## Finding the strain along [11-20] under uniaxial stress at which ScAlInN3 (P3m1) reaches a target volume per atom

The strain along [11-20] under uniaxial stress is sought at which the volume per atom of ScAlInN3 (P3m1) reaches 10.98 Å³, within 0.01 Å³. This is answered by calculations with MACE-MPA-0 in MACE 0.3.16. Calculations can be carried out at -0.75, 0, +0.75 and +1.5 %, and at no other settings.

The search is started at -0.75 %. The result is 10.94 Å³.

0 % is chosen next. The reason is that the current value is too low and stretching a crystal usually gives it more volume. The run at 0 % gives 10.98 Å³. With this, the tolerance is met after two runs. No further runs are made.